We look for the share of Ti replaced by Zr at which Ti2PTe2 (single layer) has a lattice parameter b of 6.545 Å. A deviation of up to 0.020 Å is accepted. Each run is a PBEsol calculation with VASP. Runs are only possible at 0, 25, 50, 75 and 100 %.

We start at 25 %. The result is 6.303 Å.
Too low so far. We do not yet know which way to move, so we test 75 %. This gives 6.473 Å.
A straight line through the last two runs reaches the target at about 96 %. The nearest available setting is 100 %, which gives 6.547 Å.
This matches 6.545 Å within the tolerance. No further runs are needed.